Locating a given Sommerfeld coefficient among crystals that contain cobalt

Out of 10 crystals that contain cobalt, the search looks for one with a Sommerfeld coefficient of 11.59 mJ/(K²·mol of atoms) ± 0.70 mJ/(K²·mol of atoms). Each candidate is calculated in turn with PBEsol+DMFT in w2dynamics. The geometries used here were obtained from an earlier relaxation with PBEsol. The calculations assume a paramagnet at 600 K. Earlier calculations give the following values of maximum instantaneous d-shell moment for the candidates.

```
candidate,structure,max. instantaneous moment of a d shell (μB)
Fe5Co,P-62m,1.9
Co5Pd3,Amm2,1.8
Co3InN,Pm-3m,1.5
CoPt,P4/mmm,1.8
Co2NiIr,P4/mmm,1.6
Co5Cu3,R-3m,1.7
Co3Pd2,P-3m1,1.8
YCo2,cubic Laves,1.5
TaAlCoIr,P4mm,1.4
CoCu3Pt4O8,R-3m,1.2
```

The search draws on a tendency seen in earlier results for crystals that contain cobalt, where those with a larger maximum instantaneous d-shell moment mostly also have a larger Sommerfeld coefficient.

Co5Pd3 is taken first. Its Sommerfeld coefficient comes out as 29.80 mJ/(K²·mol of atoms).

As the result exceeds the target, the next candidate should have a smaller maximum instantaneous d-shell moment. TaAlCoIr, with 1.4 μB, yields 1.54 mJ/(K²·mol of atoms).

This result is too low. A crystal with a larger maximum instantaneous d-shell moment is therefore next. This is Co2NiIr, with a maximum instantaneous d-shell moment of 1.6 μB. It gives 11.25 mJ/(K²·mol of atoms).

This crystal is the one that was sought, and the search ends here.